**Target ionisation energy within a set of films that contain magnesium**

Among 14 films that contain magnesium, one is sought whose ionisation energy equals 4.368 eV to within 0.100 eV. Calculations with PBEsol in the unnamed plane-wave code are made for a single candidate at a time. The band gap of each candidate is known from earlier calculations and is listed below.

\begin{tabular}{lrrr}
\hline
candidate & crystal structure & film & band gap (eV) \\
\hline
Mg2As2O7(110) & C2/m & 5.1 Å & 3.42 \\
MgZn4O5(100) & I-4 & 10.8 Å & 1.14 \\
La2MgHfSO5(11-20) & – & 11 Å, S at the surface & 3.05 \\
MgCdO2(10-10) & R-3m & 3.6 Å & 0.52 \\
Mg2SnS3(010) & Immm & 8.2 Å & 1.05 \\
Mg4Se3S(11-20) & P-6m2 & 6.7 Å & 2.34 \\
MgZnO2(11-20) & R3m & 8.1 Å & 1.82 \\
MgTa2O6(110) & Pmn2\_1 & 8.9 Å & 3.03 \\
MgZnSe2(11-20) & R3m & 6.1 Å & 2.27 \\
Mg3ZnO4(110) & P4/mmm & 8.5 Å & 2.44 \\
MgSiO3(110) & Cmcm & 7.7 Å & 2.82 \\
MgZnCdO3(010) & Cm & 10.0 Å & 1.26 \\
SrMg2As2(11-20) & P-3m1 & 4.4 Å & 1.40 \\
Mg2C(111) & antifluorite & 15.7 Å & 0.82 \\
\hline
\end{tabular}

Earlier results for films that contain magnesium show that those with a larger band gap mostly have a higher ionisation energy, and this guides the choice of candidates. MgZnO2(11-20) is taken first, and its ionisation energy is 5.491 eV. The result lies above the target. The next choice, Mg2SnS3(010), has a smaller band gap of 1.05 eV and gives 4.412 eV. That matches the target of 4.368 eV to within tolerance, so this crystal is the one sought, found after two runs.